The task is to find the biaxial strain in the (0001) plane that brings the strain normal to the plane of KZn2BCl2O3 (R32) to −1.00 %, within 0.20 %. Each run uses PBEsol in VASP 6.6.1. Runs are possible at -1.6, -0.8, +0.8 and +1.6 % only.

The first run, at −0.8 %, gives 1.13 %. The current value is too high. It is known that a crystal that is stretched in a plane usually gets thinner across it. This points the search to +0.8 %, and the run there gives −1.02 %. This lies within the tolerance, so the search stops here.